The question here is which of 12 crystals of space group P3m1 has a volume per atom of 18.329 Å³, within 1.000 Å³. The volume per atom is calculated one candidate at a time with RPBE in SIESTA.

The table below lists the known mean atomic mass for each of the candidates.

| candidate | mean atomic mass (u) |
|---|---|
| Ga2PN | 46.11 |
| In2PN | 68.66 |
| ZnBe2Cd3Se5S | 70.63 |
| MgCdSeS | 61.94 |
| Ga3AlN4 | 36.52 |
| TaNbC | 95.29 |
| AlBP2 | 24.93 |
| HfTiVN3 | 53.22 |
| Rb5Au3 | 127.28 |
| Co3Ni3WMo | 79.08 |
| CdPbTeSe | 131.55 |
| InCuAu | 125.11 |

Earlier results for crystals of space group P3m1 show that those with a higher mean atomic mass mostly also have a larger volume per atom. This was used to guide the choice of candidates.

TaNbC is calculated first, with a result of 14.241 Å³.

The value is too low. The next choice is therefore Rb5Au3, which has a higher mean atomic mass of 127.28 u, and its result is 55.249 Å³.

Since the result is above the target, a crystal with a lower mean atomic mass is chosen next. This is InCuAu, whose mean atomic mass is 125.11 u, and it gives 18.906 Å³.

Since this lies within the tolerance, this crystal is the one being searched for.